This example asks at which share of Hf replaced by Zr the lattice parameter a of HfS2 (CdI2 type) equals 3.615 Å, to within 0.003 Å. We answer it by calculations in VASP with SCAN+rVV10. Calculations are available only at the following settings: 0, 25, 50, 75 and 100 %.

Our starting point is 100 %, which gives 3.676 Å. Since the first run already sat at one end of the range of settings and its value was too high, the remaining candidates all lie on one side of it. Of these, 75 % comes next, and it gives 3.661 Å. The last step went the right way but not far enough, so the next run is at 25 %, further on. It gives 3.630 Å. From a straight line through the two most recent results, the target lies at about 1 %. So the next run is at 0 %, the nearest available setting. It gives 3.615 Å. The search therefore ends after four runs, since the result is within the tolerance.